**The density of states near the Fermi level of crystals of four elements: selection of a crystal with the wanted value**

From 9 crystals of four elements, a crystal with a density of states near the Fermi level of 0.47 states/eV per atom, within 0.01 states/eV per atom, is to be found. Candidates are calculated singly with LDA+U in GPAW 26.7.0. All structures had been relaxed with PBE before the values were calculated. The mean atomic mass, already known for each candidate, is listed below.

```
candidate	structure	mean atomic mass (u)
TaFePb2Se6	Fm-3m	113
LaTiBi2O6	P3m1	70
Sr2VGaO6	P4/mmm	39
Sr2LuVO6	P4/mmm	50
Li4FeCuO4	P2/m	21
LaTiAl2O6	P3m1	34
NaNb2FeO6	P4/mmm	36
FeRuBi2O6	R3	67
LaTiFe2O6	P3m1	39
```

Earlier results for crystals of four elements show that those with a higher mean atomic mass mostly have a higher density of states near the Fermi level. This is used to guide the choice of candidates.

1. A density of states near the Fermi level of 0.32 states/eV per atom is obtained for NaNb2FeO6, the first candidate.
2. The result is too low. FeRuBi2O6, whose mean atomic mass is higher at 67 u, follows and gives 0.48 states/eV per atom.

This crystal is therefore the one that was sought, and the search ends.